We are given 12 crystals of space group R3m that contain nitrogen and need one with a Debye temperature of 562.91 K, to within 20.00 K. Candidates are calculated one by one using PET-OMAD-S in UPET 0.3.1.

Here are the candidates together with their volume per atom, taken from earlier calculations.

| candidate | volume per atom (Å³) |
|---|---|
| TaNb2V2N5 | 9.7 |
| HfSi4GeN8 | 9.4 |
| YSc3In3N7 | 12.2 |
| TiMoCN | 9.8 |
| LiCSN | 20.2 |
| CuRh2N2Cl2 | 13.7 |
| HfVCN | 10.2 |
| TiRuCN | 9.8 |
| AlGa4P4N | 18.1 |
| YSc3InN5 | 12.0 |
| AlBN2 | 8.2 |
| Sc2AlIn2N5 | 11.1 |

Since earlier results for crystals of space group R3m that contain nitrogen show that a larger volume per atom mostly comes with a lower Debye temperature, the volume per atom serves as a guide.

To start, we take LiCSN, which gives 288.03 K. To bring the value up, the next candidate has a smaller volume per atom: CuRh2N2Cl2 (13.7 Å³). It returns 327.02 K. Too low, then. Next is TiMoCN, whose volume per atom of 9.8 Å³ is smaller, and it yields 732.79 K. From a linear estimate, the target corresponds to a volume per atom near 11.4 Å³. The closest remaining crystal is Sc2AlIn2N5, at 11.1 Å³, and its result is 651.27 K. Next, a linear estimate gives a volume per atom of about 12.5 Å³, and YSc3In3N7, with 12.2 Å³, is the closest candidate left. It gives 581.91 K. Since this crystal meets the target, the search is complete after five runs.